Our aim is to tune the biaxial strain in the plane normal to [111] until the volume per atom of PbTe (rock salt) equals 35.27 Å³ within 0.04 Å³, with every step computed using r2SCAN in the unnamed code. A run is possible at each of 0, +0.42, +0.83, +1.25, +1.67, +2.08 and +2.5 %, and these are the only settings we can use.

A first calculation at 0 % returns 34.87 Å³.

The result up to this point is too low. It is known that stretching a crystal usually gives it more volume, so the setting has to be shifted accordingly, and with +0.42 % the calculation gives 35.02 Å³.

Drawing a straight line through the two latest results, we expect the target near +1.12 %. We therefore run at +1.25 %, the closest setting available, and obtain 35.30 Å³.

This lies within the tolerance of the target, so the search ends here.

All of the calculations mentioned above appear in the table below, listed in the order in which they were run.

| strain (%) | volume per atom (Å³) |
|---|---|
| 0 | 34.87 |
| 0.42 | 35.02 |
| 1.25 | 35.30 |